At what strain along [11-20] under uniaxial stress is the uniaxial stress of AlGaIn2O6 (R3) equal to −7.4 GPa, within 0.7 GPa? We answer with MACE-MPA-0+D3(BJ) runs in MACE. The search is restricted to -3, -1.5, +1.5 and +3 %, since no other settings can be run.

Start at +1.5 %: the result is 3.7 GPa.

So far the result is too high, and more stretching needs more tensile stress. This points to −3 %, which gives −7.1 GPa.

This is within the tolerance, and the search stops here, after two runs.